**Finding the biaxial strain in the (0001) plane that gives Mo4Se7S (P3m1) the wanted band gap**

So here's the problem: for Mo4Se7S (P3m1), what biaxial strain in the (0001) plane gives a band gap of 0.52 eV, to within 0.01 eV? We'll work it out with optB88-vdW calculations in CP2K 2026.2. We took the structures as relaxed with PBE+D3(BJ) and then ran the calculations on them. We can only run the calculation at a fixed set of settings, namely -1.6, -0.8, 0, +0.8 and +1.6 %.

So first we try +1.6 %. That gives 0.38 eV. So the opening run was at the edge of the range, and it gave too low a value. There is no room to go further out, which means every remaining candidate is on one side. We take +0.8 % next and get 0.52 eV. This is close enough to the target of 0.52 eV, and we can stop.